The aim is to find the pressure that gives ScInSi2O7 (C2) an effective hole mass of 2.153 mₑ, to within 0.010 mₑ. Runs with PBEsol in GPAW settle the question. Runs are available only at the following settings: 0, 3, 6 and 12 GPa.

At 0 GPa, the starting point, the result is 2.216 mₑ.

Since the first value, taken at one end of the available settings, was too high, the remaining candidates all lie on a single side. Next comes 6 GPa, and it gives 2.123 mₑ.

Drawing a straight line through the last two results puts the target near 4.1 GPa. The closest setting on offer is 3 GPa, and it gives 2.172 mₑ.

No setting meets the tolerance. The target of 2.153 mₑ lies between the results for 3 GPa and 6 GPa, but neither is close enough. The closest is 3 GPa, with 2.172 mₑ. A straight line between the two results reaches 2.153 mₑ at about 4.2 GPa.